## Tuning the band gap of ZrTiO4 (I4_1md) by pressure

This section asks which pressure gives ZrTiO4 (I4_1md) a band gap of 2.65 eV, within 0.01 eV, and answers it with LDA+U calculations in SIESTA. Before these calculations, the structures were relaxed with PBEsol. Calculations can be done at 0, 3, 6, 9 and 12 GPa and at no other setting.

At 9 GPa, the first run gives 2.69 eV. Too high as it stands, the result leaves the direction open, so a second run is made at 6 GPa, giving 2.67 eV. A straight line through the last two runs reaches the target at about 3.0 GPa. The nearest setting available is 3 GPa, which gives 2.65 eV. This agrees with 2.65 eV to within the tolerance, and the search is complete.